Target band gap of ScAlBi2O6 (P4/mmm): scan over pressure

We searched for the pressure that brought the band gap of ScAlBi2O6 (P4/mmm) to 0.884 eV, within 0.006 eV, using PBEsol calculations in VASP 6.6.1. Runs were limited to 0, 1.5, 3 and 6 GPa, and the answer was sought among these settings only.

We started at 0 GPa, which gave 0.857 eV.

The first result, obtained at the end of the available range, was too low. Only one direction was left to search, and 1.5 GPa was tried next. It gave 0.887 eV. The value fell within the tolerance around the target of 0.884 eV, which ended the search.